## Screening films that contain tin by work function

We search 12 films that contain tin for one with a work function of 4.392 eV, within 0.020 eV. Each candidate is calculated in turn with PBEsol in the unnamed plane-wave code. Earlier calculations give the mean nearest-neighbour distance for every candidate, as listed here.

\begin{tabular}{lrrr}
\hline
candidate & crystal structure & film & mean nearest-neighbour distance (Å) \\
\hline
Mg3Sn(0001) & – & 10 Å, Mg at the surface & 3.100 \\
TiCu3Sn2(10-10) & – & 11 Å, Ti at the surface & 2.508 \\
CuAuSn2(10-10) & P-3m1 & 11.0 Å & 2.643 \\
CoCuSn2(10-10) & P-3m1 & 6.9 Å & 2.496 \\
TaSn2(101) & I4/mcm & 8.6 Å & 2.770 \\
Cu3AuSn4(010) & C2/m & 6.3 Å & 2.588 \\
Fe3Sn(110) & Fm-3m & 4.2 Å & 2.455 \\
In3Ag2Sn2(001) & – & 7 Å, Sn at the surface & 2.929 \\
AlSn2Bi3(001) & – & 10 Å, Al at the surface & 2.917 \\
Ni3Sn2(100) & Pnma & 7.1 Å & 2.502 \\
PdPt2Sn6(10-10) & P-3m1 & 3.9 Å & 2.669 \\
IrSn2(111) & fluorite & 11.0 Å & 2.732 \\
\hline
\end{tabular}

In earlier results for films that contain tin, a larger mean nearest-neighbour distance usually came with a smaller work function. The search makes use of this. Our first choice is AlSn2Bi3(001), with a result of 4.189 eV. This is too low, so we go to a crystal with a smaller mean nearest-neighbour distance: TaSn2(101), whose mean nearest-neighbour distance is 2.770 Å. It gives 4.383 eV. This is the crystal we were after, which ends the search after two runs.